Which of 14 tin-doped crystals has a maximum gap near the Fermi level of 1.23 eV, within 0.10 eV? We calculate the maximum gap near the Fermi level one candidate at a time with PBEsol in VASP. The candidates and their distance to the site's neighbours, as found in earlier calculations, are these:

| candidate | crystal structure | defect | mean distance to neighbours (Å) |
|---|---|---|---|
| CaLiSb | P4/nmm | Sn-doped, +1% biaxial strain in the (001) plane, cell of 24 atoms | 3.0598 |
| SiC | wurtzite | Sn-doped, cell of 48 atoms | 2.0965 |
| AlN | wurtzite | Sn-doped, cell of 36 atoms | 2.1532 |
| KBiF6 | P4_2/mcm | Sn-doped, cell of 32 atoms | 1.9868 |
| Pb3O4 | P4_2/mbc | Sn-doped, cell of 28 atoms | 2.0989 |
| LaTaO4 | Cmc2_1 | Sn-doped, cell of 24 atoms | 2.0555 |
| AlGa2Sb2As | Imm2 | Sn-doped, cell of 30 atoms | 2.7780 |
| BaMg2Bi2 | P-3m1 | Sn-doped, cell of 30 atoms | 2.8843 |
| FePO4 | P2_1/c | Sn-doped, cell of 24 atoms | 2.0118 |
| AlGa2AsP2 | I-4m2 | Sn-doped, cell of 30 atoms | 2.5711 |
| Si3Ge3N8 | Pm | Sn-doped, cell of 28 atoms | 1.9821 |
| Sc5InN6 | P2/m | Sn-doped, cell of 24 atoms | 2.2374 |
| ScInN2 | Pmm2 | Sn-doped, cell of 24 atoms | 2.2499 |
| GaCuO2 | P6_3/mmc | Sn-doped, cell of 32 atoms | 2.0984 |

The choice is guided by earlier results for tin-doped crystals, where a larger distance to the site's neighbours mostly went along with a smaller maximum gap near the Fermi level. We start with Sn-doped BaMg2Bi2. Its maximum gap near the Fermi level comes out as 0.55 eV. That's too low, so next is a crystal with a smaller distance to the site's neighbours: Sn-doped AlGa2AsP2, at 2.5711 Å. It gives 1.18 eV. The value is within the tolerance, so the search ends with this crystal after two runs.